It was to be found at which thickness of a hydrogen-capped film with (10-10) faces the minimum direct gap of SiGe (R-3m) comes to 1.979 eV, within 0.040 eV. For this, calculations were run with PBEsol in SIESTA. The crystal structures had been relaxed with PBE before these calculations were made. The answer has to be looked for among 3.4, 4.6, 5.7 and 6.9 Å, since runs are possible at these settings only.

At 3.4 Å, the first run gave 2.268 eV. Since the first run already used an extreme setting and its value came out too high, the search could only continue in one direction. The next run was made at 5.7 Å, which gave 1.595 eV.

The results at 3.4 Å and 5.7 Å lie on either side of the target. A run at 4.6 Å, in between, gave 2.001 eV. The target of 1.979 eV is met within the tolerance, so no further runs were needed.